Goal: among 13 crystals of the Cu3Au type, find one whose density is 11.9 g/cm³ within 0.5 g/cm³. Method: PBE calculations in CP2K 2026.2, one candidate after another. The following table shows each candidate with its known mean atomic mass.

```
candidate  mean atomic mass (u)
PtMo3                     120.7
LuTl3                     197.0
NiIr3                     158.8
ScPt3                     157.5
YZr3                       90.6
TiAl3                      32.2
NbZn3                      72.3
LuAl3                      64.0
Cr3Ge                      57.2
TaMo3                     117.2
TaAl3                      65.5
HfIr3                     188.8
LaSn3                     123.8
```

To decide which candidate to try, we use what is known about crystals of the Cu3Au type. Earlier results show that those with a higher mean atomic mass mostly have a higher density.

Starting with NbZn3, we obtain 7.8 g/cm³. This is too low, so the next candidate should have a higher mean atomic mass. We take PtMo3, whose mean atomic mass is 120.7 u. It gives 12.7 g/cm³. From the last two results, a straight line points to a mean atomic mass near 112.8 u. TaMo3 is nearest among those left, with 117.2 u, and gives 11.7 g/cm³. This crystal meets the target of 11.9 g/cm³ within the tolerance. The search ends here, after three runs.